### Formation energy across crystals that contain titanium: a targeted search

The question is which of 12 crystals that contain titanium reaches a formation energy of -0.874 eV/atom to within 0.100 eV/atom. Candidates are calculated one after another with LDA in VASP. The candidates with their known mean atomic mass are as follows.

```
candidate            mean atomic mass (u)
Ba2TiSnO6 (P4mm)                    53.72
TiRu (CsCl type)                    74.47
TiNb2VO8 (Cm)                       34.38
TiMo (CsCl type)                    71.91
MgTiBi2O6 (R3)                      58.61
Ti4Nb2CN (P-3m1)                    50.41
TiNbCrN3 (P-3m1)                    39.13
HfTi2CrN4 (P2/m)                    47.78
TiMo (Cmmm)                         71.91
TiIrSi2 (P4/mmm)                    74.06
Ti3Pd3Si2Ge (P-62m)                 65.74
Hf2Ti2CN (P2)                       79.79
```

For crystals that contain titanium, previous results show that the formation energy is mostly higher where the mean atomic mass is higher. The next candidate is chosen with this in mind.

First to be calculated is TiMo (CsCl type), with -0.082 eV/atom. Since the value lies above the target, MgTiBi2O6 is chosen for its lower mean atomic mass of 58.61 u. Its result is -2.463 eV/atom. The last two results, taken on a straight line, point to a mean atomic mass of about 67.49 u. The next candidate is therefore Ti3Pd3Si2Ge (65.74 u), giving -0.838 eV/atom. The result matches the target of -0.874 eV/atom, so this crystal is the one looked for, found after three runs.